Here, SevenNet-l3i5 calculations in SevenNet locate the biaxial strain in the (110) plane that gives GaAlN2 (P-4m2) a mean nearest-neighbour distance of 1.9211 Å to within 0.0004 Å. Only the settings -1.5, -1, -0.5 and 0 % are available for this search.

The search begins at -1.5 %, which yields 1.9123 Å. The value so far is too low. Since stretching a crystal usually moves its atoms apart, the search moves to -1 %, which gives 1.9152 Å. A straight line through the last two runs reaches the target at about +0.02 %. The nearest available setting is 0 %, and it gives 1.9208 Å. This lies within the tolerance, so the search stops here.